Runs with PBE in VASP are to find the biaxial strain in the (0001) plane at which the density of CuAuSn2 (P3m1) is 9.719 g/cm³, within 0.030 g/cm³. Settings other than -3.6, -2.4, -1.2 and 0 % cannot be run.

Run 1, at 0 %, gives 9.637 g/cm³. The result so far is too low, and stretching a crystal usually lowers its density. −1.2 % is therefore next and gives 9.792 g/cm³. −1.2 % and 0 % are neighbouring settings, and the target of 9.719 g/cm³ falls between their results, yet neither result is within tolerance. The search ends without a match. The closest result is 9.792 g/cm³, for −1.2 %. Linear interpolation puts the target at about −0.6 %.